## Target lattice parameter b of RuP2 (Pnnm) reached through the pressure

For RuP2 (Pnnm), the pressure giving a lattice parameter b of 5.86 Å (within 0.01 Å) is determined by a series of PBE runs in the unnamed plane-wave code. No settings other than 0, 4, 8 and 12 GPa were considered in the runs.

The first calculation, at 0 GPa, results in 5.92 Å.

It is known that pressure usually shortens the lattice parameters. As the current value is too high, 8 GPa is run next and gives 5.86 Å.

With 5.86 Å at 8 GPa, the target is reached, and the search is completed after two runs.